For YOF (R-3m), the pressure was sought at which the band gap equalled 5.07 eV to within 0.01 eV. The runs used PBEsol in the unnamed plane-wave code. Only the settings -1, 0, 0.9, 2.1, 4.5, 9, 15 and 30 GPa were available for the runs.

A first calculation was made at 0 GPa. The result was 4.96 eV.
The result was too low. With only one point, the direction was unknown, so 4.5 GPa was tried next, and it gave 5.00 eV.
Following a straight line through the last two points, the target was expected at about 12.38 GPa. The next run, at 15 GPa, gave 5.09 eV.
The runs at 4.5 GPa and 15 GPa enclosed the target. A run at 9 GPa, between them, gave 5.04 eV.
Between the neighbouring settings 9 GPa and 15 GPa the result crossed the target of 5.07 eV, but neither setting gave a value within the tolerance, so no setting was found. The closest was 15 GPa at 5.09 eV. On a straight line between the two results, the target was reached at about 12.60 GPa.